Matching a target minimum direct gap among crystals that contain scandium

We search 11 crystals that contain scandium for one with a minimum direct gap of 2.334 eV within 0.090 eV, calculating the minimum direct gap with PBEsol in VASP for one candidate at a time.

Earlier calculations provide the formation energy for every candidate, as the following table shows.

| candidate | structure | formation energy (eV/atom) |
|---|---|---|
| ScTaSi2O8 | I-4m2 | −3.06 |
| LaScAu2O4 | C2/m | −2.20 |
| LiLu4ScS8 | F-43m | −1.96 |
| RbScS2 | R-3m | −1.77 |
| LuScAlInO6 | R3 | −2.94 |
| LaScTa2O8 | Cm | −3.23 |
| ScGa2N3 | P3m1 | −0.93 |
| ScAgSeS | R3m | −1.12 |
| Sc2CuAgO4 | P-6m2 | −2.39 |
| ScInO3 | Pmn2_1 | −2.48 |
| ScCrO3 | R3c | −2.81 |

Earlier results for crystals that contain scandium show that those with a higher formation energy mostly have a smaller minimum direct gap, and this trend guides the choice among the candidates.

A first calculation for LiLu4ScS8 gives 1.955 eV. To bring the value up, we select Sc2CuAgO4, whose formation energy of −2.39 eV/atom is lower, and obtain 2.314 eV. This crystal is the one sought, and the search ends.